Finding the strain along [100] under uniaxial stress that gives SrFePt (Imma) the wanted mean nearest-neighbour distance

Using PET-OMat-S in UPET 0.3.1, I search for the strain along [100] under uniaxial stress at which the mean nearest-neighbour distance of SrFePt (Imma) equals 2.8553 Å, within 0.0030 Å. For this question, I am limited to -2.4, -1.2, 0, +1.2 and +2.4 %.

At 0 % the calculation gives 2.8382 Å. My result is too low at this point. Since stretching a crystal usually moves its atoms apart, the next setting should be +2.4 %. It gives 2.8569 Å.

This result lies within the tolerance of the target value, so no further run is needed. Interpolating between the runs, I would reach exactly 2.8553 Å at about +2.19 %.